**Tuning the strain normal to the plane of Ga2SbAs (P-4m2) by biaxial strain in the (100) plane**

For Ga2SbAs (P-4m2), the biaxial strain in the (100) plane that gives a strain normal to the plane of -0.44 %, within 0.10 %, is sought with PBEsol calculations in GPAW. Runs can be made at -1.6, -0.8, +0.8 and +1.6 % and at no other settings.

The search starts at +1.6 % and gets -0.91 %.

So far the result is too low, and a crystal that is stretched in a plane usually gets thinner across it. The search therefore moves to +0.8 %: -0.50 %.

The result lies within tolerance, and the search is complete after two runs.